# How the pressure sets the density of Ti2ZnSn (Pmmm)

Using the unnamed code with r2SCAN+rVV10, we search for the pressure at which the density of Ti2ZnSn (Pmmm) comes to 7.18 g/cm³ within 0.02 g/cm³. The calculations are limited to a fixed set of settings, namely 0, 1.5, 3, 4.5 and 6 GPa.

We start at 0 GPa, which gives 6.85 g/cm³. It is well established that pressure raises the density. With the current value too low, the sensible next choice is 3 GPa, and it yields 7.02 g/cm³. A linear estimate through the two most recent results points to about 5.8 GPa. At 6 GPa, the nearest setting available, we get 7.18 g/cm³. With the result inside the tolerance around the target of 7.18 g/cm³, the search is complete.